Finding the strain along [100] under uniaxial stress at which B3PN2 (Imm2) has a given volume per atom

Exercise: at which strain along [100] under uniaxial stress does the volume per atom of B3PN2 (Imm2) reach 7.77 Å³, within 0.01 Å³? We answer this with calculations using r2SCAN in VASP. The runs can be done at -1.6, -0.8, 0, +0.8 and +1.6 %. No other settings are possible.

We start at -1.6 %. The result is 7.63 Å³. The value so far is too low. We know that stretching a crystal usually gives it more volume. So the next setting is 0 %, on the side this points to. It gives 7.72 Å³.

A straight line through the last two runs reaches the target at about +0.89 %. The nearest setting available is +0.8 %. It gives 7.77 Å³. This is within the tolerance, so the search ends.